The aim was to find the strain along [110] under uniaxial stress at which BaNbO3 (cubic perovskite) has a volume per atom of 13.764 Å³, to within 0.009 Å³, using r2SCAN calculations in the unnamed plane-wave code. Calculations are available only at -0.75, 0, +0.75 and +1.5 %, so the answer is limited to these settings.

We started at 0 %, which gives 13.784 Å³. So far the result is too high. Because stretching a crystal usually gives it more volume, the search continued with -0.75 % and obtained 13.740 Å³. Since the target of 13.764 Å³ lies between the results for -0.75 % and 0 %, which are neighbours among the available settings, and neither is within the tolerance, the search finds no suitable setting. The best is 0 % with 13.784 Å³. A straight line through both results meets the target near -0.34 %.